To determine the biaxial strain in the (010) plane at which In4NiAg6Au (Cm) attains a strain normal to the plane of 1.1 %, within 0.2 %, a series of PET-OMAD-S calculations was carried out in UPET. Only the settings -2, -1, +1 and +2 % can be examined, as the runs are restricted to these values.

The value obtained at -2 %, the starting point, is 2.6 %. Because a crystal that is stretched in a plane usually gets thinner across it, a result that is too high points to the side of the range where -1 % lies, and the run at that setting gave 1.2 %. That result falls within the tolerance, which brought the search to an end.